**Search over the biaxial strain in the (001) plane for a desired mean nearest-neighbour distance of CoPb2TeO6 (Fm-3m)**

The question here is at which biaxial strain in the (001) plane the mean nearest-neighbour distance of CoPb2TeO6 (Fm-3m) reaches 2.139 Å, within 0.001 Å. We answer it with PBE calculations in VASP. The available settings for this search are 0, +1, +2 and +3 %, so the answer has to be taken from these alone.

The initial setting is 0 %, and it gives 2.150 Å. With the first run at the extreme setting and its value too high, there is no room to move outward. The search proceeds with +2 % and obtains 2.142 Å.

Based on a linear estimate through the last two runs, the target should lie at about +2.8 %. At +3 %, the nearest available setting, the result is 2.139 Å. The search is therefore complete after three runs.